Which of 12 crystals of space group Pc has a minimum direct gap of 1.06 eV, within 0.10 eV? To answer this, the minimum direct gap of one candidate after another is calculated with PBE in VASP.

The volume per atom of each candidate is already known from earlier calculations and is listed in the table below.

| candidate | volume per atom (Å³) |
|---|---|
| HfSnS4 | 21.31 |
| Mg2SiGeN4 | 11.43 |
| Zn2SiSnN4 | 12.18 |
| LuTaO4 | 12.30 |
| MgZnSi2N4 | 10.70 |
| HfWO5 | 14.20 |
| Mg2SiSnN4 | 12.50 |
| ZrTiO4 | 11.21 |
| Mg2GeSnN4 | 13.17 |
| Cd2SiSnN4 | 14.05 |
| CsRbI8 | 51.99 |
| WSnO5 | 14.16 |

Among crystals of space group Pc, a larger volume per atom has mostly gone together with a smaller minimum direct gap in earlier results, and the search uses this as a guide. We begin with ZrTiO4, for which the calculation gives 2.88 eV. Since the last result is too high, HfSnS4 is chosen next for its larger volume per atom of 21.31 Å³. The calculation gives 0.71 eV. The result lies below the target, so the next choice is HfWO5, with a smaller volume per atom of 14.20 Å³. This gives 1.06 eV. This is the crystal the search was looking for, so no further candidates need to be checked.